The aim is to find, among 10 crystals of space group Fm-3m, a crystal whose bulk modulus is 156.10 GPa within 5.00 GPa. We use PET-OMat-S in UPET and calculate one candidate at a time.

Here are the volumes per atom of the candidates, from calculations done before.

```
candidate,volume per atom (Å³)
K2WSnO6,13.234
La2TiFeO6,12.024
Sc6InSnC2,18.784
Li3As,14.346
SrSnBi2O6,16.699
FeCo8Se8,16.186
Li3Bi,18.998
Li3Sb,17.573
BaSrZr2O6,14.871
TiMo3,15.703
```

Earlier work on crystals of space group Fm-3m shows that their bulk moduli mostly fall as their volumes per atom grow, so the volume per atom of a candidate is a fair guide to its bulk modulus. First we calculate Li3Sb and obtain 31.62 GPa. Since the value is too low, we move to K2WSnO6, which has a smaller volume per atom (13.234 Å³). The result is 153.63 GPa. This is the crystal we were after, which ends the search after two runs.